# Finding the share of Mg replaced by Sr at which MgSe (rock salt) reaches a target lattice parameter a

The aim here is to find the share of Mg replaced by Sr at which the lattice parameter a of MgSe (rock salt) equals 5.43 Å to within 0.04 Å. The calculations use PET-OMAD-S as implemented in UPET. Calculations are available only at 0, 25, 50, 75 and 100 %.

A first calculation at 25 % yields 5.70 Å.

The value exceeds the target, but one run alone does not reveal the direction to go. A second run at 0 % gives 5.45 Å.

This satisfies the tolerance around the target 5.43 Å, and the search concludes after two runs.